**Finding the pressure at which Sr2CaCu2Bi2O8 (I4/mmm) reaches a target density**

We want the pressure at which Sr2CaCu2Bi2O8 (I4/mmm) has a density of 6.996 g/cm³. A tolerance of 0.020 g/cm³ is allowed. The runs use PBE+D3(BJ) in the unnamed code. Only 0, 1.5, 3 and 4.5 GPa can be used as settings.

At 0 GPa, the first run gives 6.869 g/cm³. We try 3 GPa next, because the value is too low and pressure raises the density. The run gives 7.090 g/cm³. The linear estimate from the last two runs is about 1.7 GPa. We take 1.5 GPa, the closest available setting. The result is 6.985 g/cm³. The result lies within the tolerance, so the search is over.